### Selecting a crystal by effective electron mass from among crystals of space group R-3 that contain oxygen

The aim is to find, among 10 crystals of space group R-3 that contain oxygen, one with an effective electron mass of 0.48 mₑ within 0.06 mₑ. Candidates are calculated one by one using PBE in CP2K 2026.2.

The band gap of each candidate is known from earlier calculations and is listed below.

\begin{tabular}{lr}
\hline
candidate & band gap (eV) \\
\hline
SnPbB2O6 & 3.0 \\
CaSnB2O6 & 3.7 \\
YScB2O6 & 4.5 \\
Li2NbSbO6 & 2.5 \\
Na8HfO6 & 2.5 \\
CdSnO3 & 0.7 \\
MgSnB2O6 & 3.6 \\
AgNbO3 & 2.3 \\
SrSnB2O6 & 3.6 \\
HfAg2MoO6 & 0.9 \\
\hline
\end{tabular}

Earlier results for crystals of space group R-3 that contain oxygen show that those with a larger band gap mostly have a larger effective electron mass, and this guides the choice of the next candidate.

The first candidate is CaSnB2O6, with a calculated effective electron mass of 0.71 mₑ. As the value exceeds the target, a crystal with a smaller band gap is chosen next. This is SnPbB2O6, at 3.0 eV, and the result is 0.50 mₑ. This is the crystal the search was looking for, so it ends here.